Search for the thickness of a film with (10-11) faces at which CaMg2Sb2 (P-3m1) reaches a target mean nearest-neighbour distance

It is to be determined at which thickness of a film with (10-11) faces the mean nearest-neighbour distance of CaMg2Sb2 (P-3m1) reaches 2.879 Å, within 0.003 Å. This is answered by calculations with r2SCAN in VASP 6.6.1. Only the settings 7.1, 10.6, 14.2 and 17.7 Å are available for runs.

At 10.6 Å, a value of 2.859 Å is obtained in the first run. The result is too low, and one run does not show which way the setting should be changed. A second run is therefore made at 14.2 Å, giving 2.877 Å. The target is thereby met within the tolerance, so no further runs are made.